On the longitudinal speed of sound of crystals that contain rubidium and the search for a target value

Among 12 crystals that contain rubidium, we seek one with a longitudinal speed of sound of 2.052 km/s within 0.200 km/s. The longitudinal speed of sound is calculated for one candidate at a time with MACE-MPA-0 in MACE. Previously calculated values of the volume per atom are available for all candidates and are reported in the table that follows.

| candidate | volume per atom (Å³) |
|---|---|
| CsRbICl (P4mm) | 49.48 |
| Rb2TaNbO6 (P4/mmm) | 13.65 |
| RbLi6BiO6 (R-3m) | 11.48 |
| CsRbK2Nb4O12 (I4/mmm) | 13.77 |
| Rb2Y2S3O (Pm) | 25.66 |
| Rb2Pd3Te4 (Fddd) | 31.96 |
| RbKSb2O6 (P4/mmm) | 13.36 |
| RbCa4AsO3 (P-6m2) | 24.96 |
| RbF (rock salt) | 23.39 |
| RbPb2AsBr2 (P-6m2) | 35.30 |
| RbCaYTe3 (Cmcm) | 39.59 |
| RbYHf2O6 (P4/mmm) | 13.86 |

Within crystals that contain rubidium, a larger volume per atom has mostly been found together with a lower longitudinal speed of sound in previous results, and this observation informs which candidate is examined next. The initial candidate, Rb2Y2S3O, returns a longitudinal speed of sound of 4.351 km/s. With the result too high, RbPb2AsBr2 is selected for its larger volume per atom (35.30 Å³). Its calculated value is 2.579 km/s. A linear estimate places the target at a volume per atom of about 38.17 Å³. Among the candidates still available, RbCaYTe3 (39.59 Å³) lies nearest and returns 2.418 km/s. A linear estimate from the two most recent results suggests a volume per atom of approximately 49.34 Å³. The nearest remaining candidate is CsRbICl, with 49.48 Å³, which yields 1.994 km/s. This identifies the crystal sought, and no further candidates need to be examined.